# Candidates for a given Fermi velocity from crystals that contain tungsten

The question is which of 14 crystals that contain tungsten has a Fermi velocity of 4.80 ×10⁵ m/s, within 0.20 ×10⁵ m/s. The Fermi velocity is calculated one candidate at a time with LDA in SIESTA. The geometries used here come from an earlier relaxation with PBEsol.

The known mean atomic mass of each candidate is given in the following table.

```
candidate,mean atomic mass (u)
TaWN2 (P3m1),98.2
AlW3 (Fm-3m),144.6
W2Mo (Fmmm),154.5
WMo2 (I4/mmm),125.2
WMo2 (CdI2 type),125.2
HfWCN (P3m1),97.1
NbW2 (CdI2 type),153.5
CrWCN (P3m1),65.5
Ni2CuW (Heusler),91.2
WSiC2 (R3m),59.0
TiWN2 (P-6m2),64.9
NbWC2 (Pmm2),75.2
WSiC2 (P3m1),59.0
HfWN2 (P-6m2),97.6
```

The choice of candidates follows a trend seen in earlier results for crystals that contain tungsten. In these, a higher mean atomic mass usually comes with a higher Fermi velocity. The search begins with TiWN2, which gives a Fermi velocity of 2.43 ×10⁵ m/s. The value is below the target. The next candidate needs a higher mean atomic mass. TaWN2 has 98.2 u and gives 2.59 ×10⁵ m/s. The result falls short of the target. So we choose AlW3, whose mean atomic mass is higher at 144.6 u. Its result is 4.70 ×10⁵ m/s. This crystal meets the requirement. The search ends after three runs.